Which of 16 crystals that contain chlorine has an effective hole mass of 2.025 mₑ, within 0.100 mₑ? We calculate the effective hole mass with SCAN in VASP 6.6.1, one candidate at a time. The table below collects the minimum direct gap of the candidates, taken from earlier calculations.

```
candidate                   minimum direct gap (eV)
Cs2AgBiCl6 (Fm-3m)                            3.005
KAgCl2 (P-3m1)                                3.206
CsGeCl3 (cubic perovskite)                    0.957
NaCl (rock salt)                              6.074
AlAuAsCl (R3m)                                1.198
BaCl2 (fluorite)                              6.080
CsPbCl3 (cubic perovskite)                    2.303
CsClO3 (R3m)                                  5.899
RbZn2BCl2O3 (R32)                             4.715
Na4Br3Cl (Pm-3m)                              5.244
Cs2PtCl6 (Fm-3m)                              2.420
Rb2AgBiCl6 (Fm-3m)                            3.006
LaTeCl (P4/nmm)                               0.987
Ca3SbCl3 (Pm-3m)                              2.150
CaCl2 (rutile)                                5.929
MgCl2 (rutile)                                5.589
```

The choice of candidate is guided by earlier results for crystals that contain chlorine, in which a larger minimum direct gap mostly came with a larger effective hole mass.

For CsClO3, the first candidate, the calculated effective hole mass is 3.081 mₑ.

The value lies above the target. We therefore choose a crystal with a smaller minimum direct gap, namely KAgCl2 (3.206 eV), which gives 1.581 mₑ.

That is too low. Moving to a larger minimum direct gap, we take RbZn2BCl2O3, whose minimum direct gap is 4.715 eV. Its result is 1.971 mₑ.

Since this is close enough to 2.025 mₑ, we have found the crystal and stop here after three runs.